To find the pressure at which AuSn (NiAs type) has a lattice parameter c of 5.533 Å (within 0.004 Å), I did a series of PBEsol runs with GPAW. Bear in mind that the only settings available for runs are 0, 2, 4 and 6 GPa.

I started at 0 GPa, which gave 5.560 Å.

So far the value had come out too high. As pressure usually shortens the lattice parameters, the sensible next step was 2 GPa, and that run gave 5.530 Å.

That falls within the tolerance, so no further runs were needed.

Exactly 5.533 Å would, by interpolation between the runs, correspond to about 1.80 GPa.